Using SOGGA in VASP, I searched for the share of Hf replaced by W that brings the gap between filled and empty levels of HfO2 (P4_2/nmc) to 4.61 eV, within 0.20 eV. Runs can be done at 0, 6.25, 12.5 and 25 % and at no other setting.

At 6.25 %, the first run gave 1.17 eV. The result lies below the target, but one run says nothing about the direction, so I added a run at 12.5 %. That gave 0.86 eV.

Wrong direction. On the other side, at 0 %, I got 4.54 eV. Since this lies within the tolerance, no further runs were needed. The search took three runs in total.